## Search over pressure for a specified band gap of Ga2InAs3 (Imm2)

The aim is to establish, by HSE06 calculations in the unnamed plane-wave code, the pressure at which the band gap of Ga2InAs3 (Imm2) equals 0.995 eV to within 0.010 eV. Before these calculations, all structures had been relaxed using PBEsol. For this study, calculations are possible at 0, 0.5, 1, 1.5 and 2 GPa and at no other setting.

The first run, at 0 GPa, gives 0.940 eV.

The initial run was made at a limit of the range, and its value is below the target. With only one side left to explore, the next run is 1 GPa. The result is 1.053 eV.

A straight line through the last two runs reaches the target at about 0.49 GPa. The nearest available setting is 0.5 GPa, which gives 0.998 eV.

That is close enough to the target, and the search stops at this point.